# Crystals that contain beryllium: search for a crystal with the required band gap

The task was to find which of 10 crystals that contain beryllium has a band gap of 2.3 eV, within 0.2 eV. The band gap was calculated for one candidate at a time with r2SCAN+rVV10 in VASP.

For all candidates, the mean atomic mass was available beforehand, as listed below.

| candidate | structure | mean atomic mass (u) |
|---|---|---|
| BeSnP2 | I-42d | 47.4 |
| BeBr2 | Ibam | 56.3 |
| BeBrCl | Ima2 | 41.5 |
| BeTe | P-3m1 | 68.3 |
| BeSnSb2 | I-42d | 92.8 |
| BeS | P-3m1 | 20.5 |
| BeS | NiAs type | 20.5 |
| BePbS2 | P3m1 | 70.1 |
| BePbS2 | P-6m2 | 70.1 |
| ZnBeS2 | P3m1 | 34.6 |

For crystals that contain beryllium, earlier results indicated that the band gap was mostly smaller where the mean atomic mass was higher. The search made use of this.

The first candidate was BePbS2 (P-6m2), with a band gap of 1.4 eV. To bring the value up, a lower mean atomic mass was needed. BeBr2, at 56.3 u, was calculated and returned 5.8 eV. The last two results, joined by a straight line, indicated a mean atomic mass of roughly 67.3 u. The next candidate was BeTe (68.3 u), giving 2.2 eV. This crystal fulfilled the target, 2.3 eV, and the search ended after three runs.